Target: density of 3.20 g/cm³ ± 0.20 g/cm³ among 11 crystals of space group P3m1. Candidates are calculated one by one with r2SCAN+rVV10 in the unnamed plane-wave code. The mean atomic mass is already known for every candidate:

\begin{tabular}{lr}
\hline
candidate & mean atomic mass (u) \\
\hline
Al2In4As5P & 76.57 \\
Al3As2P & 43.63 \\
ZrSi3Ge2C2 & 43.10 \\
Pt2TeSe2S & 117.96 \\
HfSi3Ge2C2 & 54.00 \\
TaWSe2S2 & 97.81 \\
HgPbSe2 & 141.43 \\
Al3GaSbN3 & 39.31 \\
RuMo3CN3 & 55.37 \\
Nb2TeSe & 98.10 \\
Mg2Zn2Cd2Se5S & 69.26 \\
\hline
\end{tabular}

Earlier results for crystals of space group P3m1 show that those with a higher mean atomic mass mostly have a higher density. This guides the choice of the next candidate. The search starts at HgPbSe2, which gives a density of 7.01 g/cm³. To bring the value down, Al2In4As5P is chosen for its lower mean atomic mass (76.57 u). Result: 4.93 g/cm³. Too high. Al3As2P, whose mean atomic mass is 43.63 u, is lower in mean atomic mass and gives 3.30 g/cm³. The result is close enough to 3.20 g/cm³, and the search ends with this crystal.